We look for the strain along [001] under uniaxial stress that brings the volume per atom of Ni3Sb2PCl (C2) to 17.50 Å³ (tolerance 0.01 Å³), calculating with SevenNet-l3i5 in SevenNet 0.13.0. The choice is limited to -3, -2, -1 and 0 %. Settings in between can't be run.

Run one is at 0 % and yields 17.57 Å³. The value so far is too high. Since stretching a crystal usually gives it more volume, the next setting to try is −2 %. It gives 17.44 Å³. A linear estimate from the last two points puts the target near −1.1 %. We run the closest available setting, −1 %, and get 17.51 Å³. That matches 17.50 Å³ within the tolerance, so no more runs are needed.